This search looked for a crystal among 13 crystals of space group Imma with a band gap of 6.2 eV, within 0.1 eV. The band gap was computed one candidate at a time, with r2SCAN in the unnamed code.

Earlier calculations had given the mean nearest-neighbour distance for each candidate, as shown in the following table.

```
candidate  mean nearest-neighbour distance (Å)
AlCuMo                                   2.534
YCu2                                     2.626
Ca2SnO4                                  2.128
CsNbWO6                                  2.063
AlCuW                                    2.533
LaHfNO2                                  2.151
SrSnO3                                   2.145
SiO2                                     1.604
ScInN2                                   2.266
ZrTaW                                    2.834
PtSnSe4                                  2.554
TaCoCu                                   2.509
Cd2AgCCl                                 2.441
```

Since earlier results for crystals of space group Imma mostly paired a larger mean nearest-neighbour distance with a smaller band gap, this was used to decide which candidate to try. First, Ca2SnO4 was calculated, giving a band gap of 2.7 eV. This was too low, so a crystal with a smaller mean nearest-neighbour distance was chosen next: SiO2, whose mean nearest-neighbour distance was 1.604 Å. It gave 6.2 eV. Since this was close enough to 6.2 eV, this crystal was the one looked for and the search ended after two runs.